### Finding the biaxial strain in the (100) plane at which HfTi3VN5 (Cm) attains a target density

Calculations with MACE at the MACE-MPA-0 level were used to find the biaxial strain in the (100) plane for which the density of HfTi3VN5 (Cm) lies within 0.010 g/cm³ of 7.361 g/cm³. I could run the calculations only at the following settings: -1, 0, +1 and +2 %.

I began at 0 %, which gave 7.458 g/cm³. The last result was too high, and because stretching a crystal usually lowers its density, the following run used +1 %. It returned 7.368 g/cm³. With this value inside the tolerance, I ended the search, having made two runs.